The aim here is to find the biaxial strain in the (100) plane that gives BaSrHfTiO6 (Pmmm) an in-plane stress of 3.466 GPa, within 0.800 GPa. I ran the calculations with r2SCAN in the unnamed code. The available settings are -2, -1, +1 and +2 %. No runs are possible between or beyond these values.

I started at −2 %, which gave −8.657 GPa. The current value is too low. More stretching needs more tensile stress, so I chose −1 % as the next setting. It gave −4.092 GPa. A linear estimate from the last two runs points to about +0.7 %. I used +1 %, the closest available setting, and it gave 3.671 GPa. Since this lies within the tolerance, no further runs were needed. The search took three runs in total.